## The biaxial strain in the (001) plane at which MnGe (P2_13) reaches the wanted maximum atomic spin moment

The aim was a maximum atomic spin moment of 1.94 μB for MnGe (P2_13), within 0.01 μB, by adjusting the biaxial strain in the (001) plane. All runs were PBEsol calculations in GPAW. I should mention that I'm limited to -1.5, -0.75, 0, +0.75 and +1.5 %, and runs at any other setting aren't possible.

The first run, at 0 %, gave 1.90 μB. This falls short of the target. With only one point it is unclear in which direction to move, so the next run was at -0.75 %, which gave 1.83 μB. Going by a straight line through the two most recent runs, the target should lie near +0.43 %. I used the nearest available setting, +0.75 %, which gave 1.94 μB. That falls within the tolerance, so no further runs were needed.